Progress on finding the biaxial strain in the (001) plane that gives Y6ScGaN8 (P2/m) the wanted mean nearest-neighbour distance

At what biaxial strain in the (001) plane does the mean nearest-neighbour distance of Y6ScGaN8 (P2/m) come to 2.31 Å, within 0.01 Å? To answer this, we ran calculations with r2SCAN in VASP 6.6.1 at a sequence of settings. The calculations could only be carried out at -3, -1.5, 0, +1.5 and +3 %, so the answer has to be read from these settings.

We began at 0 % and obtained 2.35 Å. Since stretching a crystal usually moves its atoms apart, and the value found so far was too high, the search shifted to −3 %, where the result was 2.32 Å. Since this is within the tolerance, the search was complete.